We wish to determine the pressure that brings the lattice parameter a of Al2B3P2N3 (Cm) to 9.3430 Å, to within 0.0200 Å. The calculations are made in SevenNet with SevenNet-0. In the present case, a calculation can be run at 0, 5, 10 and 15 GPa only.

The first run, at 0 GPa, gives 9.4378 Å. The current value is too high. From physics we expect the following: pressure usually shortens the lattice parameters. Following this, we continue with 10 GPa and obtain 9.2427 Å. A linear estimate from the last two runs places the target near 4.9 GPa. The closest setting we can use is 5 GPa, and there the result is 9.3420 Å. With this result the target is met within the tolerance. In total the search required three runs.